For 15 crystals of space group Cm, the longitudinal speed of sound is not yet known. The crystal that reaches 3.529 km/s, within 0.100 km/s, is located by calculating the candidates successively with SevenNet-l3i5 in SevenNet.

The mean atomic mass is already known for each candidate and is listed below:

```
candidate     mean atomic mass (u)
Zn3Cd2Te3Se2                 96.17
Mg4ZnCd2O7                   35.67
Ga2Co3Sn2                    79.09
Sc4AlGaN6                    30.05
ZrHf6TiN8                    82.63
Ga7SbAs2P4                   63.11
AlGa3In2Sb6                  99.70
La4B2NO4                     59.57
ScAlGaInO6                   35.25
Lu2AlGaO6                    54.26
Ga6PN5                       43.28
TaNb2CN2                     67.80
Mg2ZnCd3O6                   45.60
Zn6Al3GaO12                  33.41
Y2VGaO7                      37.32
```

Within crystals of space group Cm, earlier calculations show that a lower longitudinal speed of sound mostly accompanies a higher mean atomic mass. Candidates are chosen with this in mind.

The first candidate is AlGa3In2Sb6, for which the longitudinal speed of sound comes out as 3.247 km/s. Since the value is too low, Zn3Cd2Te3Se2 is calculated next, its mean atomic mass (96.17 u) being lower. The result is 3.507 km/s. This crystal is the one sought, and the search concludes after two runs.